# Among films with (001) faces: which crystal has the electron affinity we need

Our candidates are 12 films with (001) faces. The goal is an electron affinity of 3.0 eV, within 0.1 eV. Each calculation uses PBEsol in the unnamed plane-wave code and covers one crystal. From earlier calculations, each candidate has a known band gap. The table collects them.

```
candidate         crystal structure                    film  band gap (eV)
ZrSeO(001)                    P2_13                   8.7 Å            1.4
Ag2CO3(001)                  P2_1/m                   9.8 Å            1.2
ThGeO4(001)                  I4_1/a                  14.3 Å            3.8
Li2SO4(001)                  P2_1/c                   7.9 Å            5.8
La5Bi5S2O18(001)                  –  10 Å, S at the surface            0.3
TaAlO4(001)                    C2/m                   6.1 Å            4.4
TaInSe2S2(001)               P2_1/c                  12.7 Å            0.3
Ag2SeO4(001)                   Fddd                  15.7 Å            0.4
TiO2(001)                  P4_2/mnm                   8.8 Å            2.5
Sn2PbSe3(001)                     –  9 Å, Sn at the surface            0.2
SnO2(001)                      Pbcn                   5.2 Å            1.0
NbGaO4(001)                    P2/c                   9.9 Å            2.6
```

Earlier results give us a rule of thumb for films with (001) faces. When the band gap is larger, the electron affinity is mostly smaller. This guides which candidate we try.

First up is Ag2CO3(001), with an electron affinity of 5.0 eV.

This is too high, so we go to a crystal with a larger band gap. That is ThGeO4(001), with 3.8 eV. Its result is 3.0 eV.

This is the crystal we were looking for.